The band gap of CdI2 (CdI2 type) should come to 2.325 eV, within 0.001 eV. Runs with LDA in GPAW search for the number of layers that gives it. Before these calculations, the crystal structures had been relaxed with r2SCAN+rVV10. The only available settings are 1, 2, 3 and 4 layers.

Starting at 1 layer gives 2.492 eV.
Because the first run already sits at the end of the available range and its result is too high, the search continues on the one remaining side with 2 layers, which yields 2.362 eV.
Still short of the target, the search goes further to 4 layers: 2.322 eV.
The results at 2 layers and 4 layers bracket the target. The next run, at 3 layers, gives 2.325 eV.
The result is within tolerance, which ends the search after four runs.